Goal: a substitution energy of 1.8 eV, within 0.1 eV, among 15 carbon-doped crystals that contain nitrogen. Candidates are calculated singly with MACE-MPA-0 in MACE. Before the search, the change in volume per atom of each candidate is known from previous calculations, as listed below.

| candidate | crystal structure | defect | change in volume (%) |
|---|---|---|---|
| ScAlN2 | R-3m | C-doped, cell of 28 atoms | 1.2 |
| ZrTi4N5 | I4/m | C-doped, cell of 30 atoms | 0.2 |
| Hf2TiN3 | Immm | C-doped, cell of 30 atoms | 0.3 |
| ZrHfNbN3 | Imm2 | C-doped, cell of 30 atoms | 0.3 |
| YScGaN3 | P3m1 | C-doped, −3% biaxial strain in the (0001) plane, cell of 24 atoms | 0.3 |
| TaNbN2 | Pmm2 | C-doped, cell of 24 atoms | 0.5 |
| Ta4N5 | I4/m | C-doped, cell of 36 atoms | 0.6 |
| AlGa4N5 | I-4 | C-doped, cell of 30 atoms | 0.6 |
| ZrTiN | Pmn2_1 | C-doped, cell of 24 atoms | 0.1 |
| Ge3N4 | I-43d | C-doped, cell of 28 atoms | 0.6 |
| Al2InN3 | P6_3mc | C-doped, cell of 36 atoms | 0.4 |
| Ga5InN6 | P3m1 | C-doped, cell of 36 atoms | 0.5 |
| BN | zinc blende | C-doped, cell of 54 atoms | 0.7 |
| InN | wurtzite | C-doped, cell of 36 atoms | 0.2 |
| Li3N | P6/mmm | C-doped, +1% biaxial strain in the (0001) plane, cell of 32 atoms | 1.2 |

Earlier results hold a useful trend for carbon-doped crystals that contain nitrogen. Their substitution energies mostly rise with their changes in volume per atom, so a larger change in volume per atom points to a higher substitution energy, and this guides the choice. For the first candidate, C-doped Al2InN3, the result is 2.8 eV. This is too high, so the next candidate has a smaller change in volume per atom: C-doped ZrTiN, at 0.1 %. It gives 1.7 eV. Its value matches the target of 1.8 eV within the tolerance, so this is the crystal we were looking for.